Finding the biaxial strain in the (0001) plane that gives CaSnBi2O6 (R-3) the wanted density

We looked for the biaxial strain in the (0001) plane at which the density of CaSnBi2O6 (R-3) comes to 7.09 g/cm³, give or take 0.02 g/cm³. All runs were done with PBE in GPAW. Runs exist for -1.5, -0.75, 0, +0.75 and +1.5 % and for no other settings.

The first run, at 0 %, gives 7.17 g/cm³. The value so far is too high. Since stretching a crystal usually lowers its density, the next setting to try is +0.75 %, which gives 7.09 g/cm³. It is within the tolerance, so the search is done after two runs.